A screen of crystals that contain vanadium for a target mean nearest-neighbour distance

The target is a mean nearest-neighbour distance of 2.08 Å, within 0.02 Å. The candidates are 8 crystals that contain vanadium. One candidate at a time is calculated with PBEsol in GPAW 26.7.0.

The candidates and their known mean atomic masses are listed below.

| candidate | structure | mean atomic mass (u) |
|---|---|---|
| V2SnPbH2 | Pmm2 | 71.6 |
| HfV3Si4 | Pm | 55.5 |
| ZrV2IrSi4 | Pm | 62.2 |
| LiLaVAs2 | Pmmm | 69.3 |
| VBO3 | R-3c | 21.9 |
| Nb4VN5 | P-6m2 | 49.3 |
| NbV2WGe8 | Pmmm | 80.0 |
| HfVS4 | P-4m2 | 59.6 |

The choice of candidate follows a rule for crystals that contain vanadium. In earlier results, a higher mean atomic mass mostly came with a larger mean nearest-neighbour distance.

First, HfV3Si4 is calculated. It gives 2.45 Å.

The target is lower. Hence Nb4VN5 is tried, whose mean atomic mass is lower at 49.3 u. Its value is 2.17 Å.

This is above the target. The next candidate should have a lower mean atomic mass. The choice is VBO3 (21.9 u), which gives 1.51 Å.

No match was found. For the wanted crystal, the mean atomic mass should lie between 21.9 u and 49.3 u. This follows from the results so far and from the rule that guided the search. No candidate left untried falls between these values. The result nearest to this range was that of Nb4VN5, at 2.17 Å.